We look for the biaxial strain in the (001) plane that brings the mean nearest-neighbour distance of Ni2PdPtGe4 (Pm) to 2.4414 Å, within 0.0006 Å, using PET-OMat-S calculations in UPET. We can compute the crystal only at -2, -1, 0, +1 and +2 %.

The search opens at 0 % with a result of 2.4469 Å. The current value is too high. It is known that stretching a crystal usually moves its atoms apart, so the search shifts to -1 % and finds 2.4439 Å. A linear estimate from the last two results points to about -1.8 %. We run the closest setting, -2 %, and get 2.4412 Å. That is within the tolerance, so the search stops here.